Which of the crystals that contain hafnium has the band gap we want

Calculations with LDA in GPAW, made one candidate at a time, are used to find which of 14 crystals that contain hafnium reaches a band gap of 4.159 eV, within 0.100 eV. The crystal structures had already been relaxed with PBEsol before these calculations were made.

Each candidate comes with a known mean atomic mass, listed here:

| candidate | structure | mean atomic mass (u) |
|---|---|---|
| HfTiO4 | P-42_1m | 48 |
| HfSn3O8 | P2/m | 55 |
| ZrHfSnPbO6 | Imm2 | 69 |
| HfSnO4 | Pmc2_1 | 60 |
| BaSrHfTiO6 | P4/mmm | 55 |
| HfC | rock salt | 95 |
| Zr3HfTiN5 | Imm2 | 57 |
| HfTaSiC | R3m | 100 |
| HfSnPb2O6 | Amm2 | 81 |
| YHfCu2Si4 | P4mm | 63 |
| Y2HfTiO7 | Cm | 47 |
| ZrHfTi2O8 | P2 | 41 |
| Zr4Hf2CN5 | P3m1 | 67 |
| HfTiO4 | I4_1md | 48 |

Earlier results for crystals that contain hafnium show that those with a higher mean atomic mass mostly have a smaller band gap, which helps to guide the choice.

Beginning with HfTaSiC, we obtain a band gap of 0.000 eV.

To bring the value up, the next choice has a lower mean atomic mass: Y2HfTiO7, at 47 u, giving 4.195 eV.

This is the crystal being sought, so the search ends here.